The mean nearest-neighbour distance of crystals of space group P3m1 and the search for a target value

This part of the report searches 11 crystals of space group P3m1 for one with a mean nearest-neighbour distance of 2.308 Å, within 0.030 Å, and the mean nearest-neighbour distance of each candidate is calculated in turn with r2SCAN in VASP 6.6.1. The following table gives the mean atomic mass of each candidate, which was known before the search.

```
candidate   mean atomic mass (u)
PdTeSe                     104.3
Zn5PbTe6                   108.3
HfTa4NbC6                   88.9
AlGaB2N4                    21.8
Al5Ga3As8                   59.0
B2SbP                       43.6
B2SbN                       39.3
GaSnPbH                     99.2
Cd6TeSe3S2                  91.9
Ge3Sn2C7                    44.9
TiNb3Mo2C3                  61.6
```

Since earlier results for crystals of space group P3m1 show that a higher mean atomic mass generally comes with a larger mean nearest-neighbour distance, this was used as a guide in the search.

The first calculation was done for Ge3Sn2C7, and the result is 1.808 Å.

The result is too low, which points to a higher mean atomic mass. The next candidate is therefore Cd6TeSe3S2, with a mean atomic mass of 91.9 u, and it gives 2.619 Å.

This is too high, so the next candidate should have a lower mean atomic mass: TiNb3Mo2C3, with a mean atomic mass of 61.6 u, which gives 2.153 Å.

The value is below the target, so the search moves to a candidate with a higher mean atomic mass. This is HfTa4NbC6, whose mean atomic mass is 88.9 u, and it gives 2.240 Å.

Over four runs, no crystal with the desired properties turned up. According to the guiding rule and the values computed along the way, the mean atomic mass of the wanted crystal ought to lie between 88.9 u and 91.9 u, but none of the remaining candidates does. The nearest value we reached was HfTa4NbC6's, at 2.240 Å.